What pressure brings the lattice parameter a of Cu2ClF (P4/mmm) to 3.422 Å, within 0.006 Å? This was settled by calculations with PBEsol, using Quantum ESPRESSO 7.5. No runs can be made at settings other than 0, 2, 4 and 8 GPa.

A first run was made at 0 GPa and gave 3.461 Å.
Because the result so far was too high and pressure usually shortens the lattice parameters, 2 GPa was chosen next. It gave 3.421 Å.
This agrees with the target of 3.422 Å within the tolerance. In total, two runs were made.